The share of Se replaced by S at which the density of BeSe (zinc blende) reaches 3.7 g/cm³, within 0.1 g/cm³, is sought here by calculations with PET-MAD-S 1.6+D3(BJ) in UPET 0.3.1. The settings considered here are restricted to 0, 37.5, 50, 87.5 and 100 %.

At 87.5 %, a value of 2.7 g/cm³ is obtained. The result falls short of the target. A second run, at 100 %, is needed to establish the direction, and it gives 2.4 g/cm³. A linear estimate from the last two runs places the target near 46 %. The closest setting available is 50 %, and it yields 3.5 g/cm³. From a straight line through the two most recent results, the target is expected at about 41 %. The run is made at 37.5 %, the nearest available setting, and gives 3.7 g/cm³. This lies within the tolerance, and the search was concluded after four runs.

The following table gathers every run reported here, in order of execution.

\begin{tabular}{lr}
\hline
share replaced (\%) & density (g/cm³) \\
\hline
87.5 & 2.7 \\
100 & 2.4 \\
50 & 3.5 \\
37.5 & 3.7 \\
\hline
\end{tabular}